Among 10 crystals of three elements, one with a volume per atom of 16.0 Å³, within 0.5 Å³, was sought. The volume per atom was calculated for one candidate at a time with VASP at the PBEsol level. The following table lists the candidates together with their known mean atomic mass.

```
candidate,mean atomic mass (u)
Hf2Si3N5 (I4/mmm),51.13
GeSnSb2 (I-42d),108.72
RuAsS (P2_1/c),69.35
FeMo4S8 (F-43m),53.55
InPd2As (Pmn2_1),100.65
CsRbO2 (Pmmm),62.59
AlCo2Si2 (P-3m1),40.20
In2Cd5Ag (I4/mmm),112.44
HfSiO4 (Fmmm),45.10
BaInH3 (cubic perovskite),51.03
```

In earlier results for crystals of three elements, candidates with a higher mean atomic mass mostly showed a larger volume per atom as well. The search is directed accordingly.

1. For AlCo2Si2, calculated first, the result was 12.0 Å³.
2. A result below the target was obtained, so RuAsS was selected, having a higher mean atomic mass of 69.35 u. The calculation gave 15.9 Å³.

This crystal is therefore the one that was sought, and the search is ended.